The pressure is sought at which Pd (fcc) has a Drude plasma energy of 7.565 eV within 0.010 eV. Each run is an r2SCAN calculation in VASP. The accessible settings are limited to 0, 2.5, 5 and 7.5 GPa.

First run: 0 GPa, with 7.285 eV. The first run sat at one end of the settings and fell short of the target. Only one side is left to search, so 5 GPa comes next, with 7.482 eV. By a straight line through the last two results, the target lies at about 7.1 GPa. Run at the nearest setting, 7.5 GPa: 7.561 eV. This meets the target within the tolerance, and no further runs are needed.